## A target mean nearest-neighbour distance among crystals that contain germanium

The task was to identify, among 9 crystals that contain germanium, a crystal with a mean nearest-neighbour distance of 2.2975 Å ± 0.0300 Å. I calculated candidates one by one using r2SCAN in VASP.

Below, each candidate is shown with its mean atomic mass, known in advance.

```
candidate,structure,mean atomic mass (u)
HfGeO4,P-6m2,53
Co6Pd2Si7Ge,Pm,52
HfSiGe2O8,Immm,40
Os2Ge3,P-4c2,120
SiGe2Sn,I-42d,73
SiGe2P4,P2_1/m,42
Pt8SiGe3,Pmm2,151
TiGe,Pnma,60
CsGeBr3,cubic perovskite,89
```

Earlier results for crystals that contain germanium show that those with a higher mean atomic mass mostly have a larger mean nearest-neighbour distance. I use this to guide the choice.

1. My first calculation was for HfSiGe2O8. It gave 1.8481 Å.
2. Since the value falls short of the target, I took CsGeBr3, whose mean atomic mass is higher at 89 u. The result was 2.9948 Å.
3. Linear estimate: mean atomic mass of about 59 u. Nearest remaining candidate: TiGe, 60 u. Result: 2.5709 Å.
4. From a straight line through the last two results, the target lies at a mean atomic mass of about 41 u. The run for SiGe2P4, the nearest remaining candidate at 42 u, gave 2.2777 Å.

This is the crystal the search was meant to find, and no further candidates need checking.